## Volume per atom among crystals of three elements

The aim is to identify, among 10 crystals of three elements, a crystal with a volume per atom within 0.6 Å³ of 24.7 Å³. The volume per atom is obtained with r2SCAN in the unnamed plane-wave code for a single candidate at a time.

The following table gives the mean atomic mass of every candidate, which is available beforehand:

| candidate | structure | mean atomic mass (u) |
|---|---|---|
| Sc5AlN6 | P-3m1 | 28.0 |
| Sr3Si2P4 | C2/c | 49.2 |
| HfSiO4 | I4_1/amd | 45.1 |
| Ba2SiO4 | I4/mmm | 52.4 |
| NaBF4 | Cmcm | 18.3 |
| NaAsSe2 | R-3m | 64.0 |
| Ga3SbAs2 | Pm | 80.1 |
| Mo6Si2Ge | P-62m | 78.3 |
| LaInGe | P6_3/mmc | 108.8 |
| NiMoP2 | P6_3/mmc | 54.1 |

The selection is guided by a trend found earlier for crystals of three elements: those with a higher mean atomic mass tend to have a larger volume per atom.

LaInGe is calculated first and gives 26.4 Å³.

The value lies above the target. The search therefore turns to Ga3SbAs2, whose mean atomic mass of 80.1 u is lower, and obtains 24.7 Å³.

This crystal is the one sought, and the search concludes after two runs.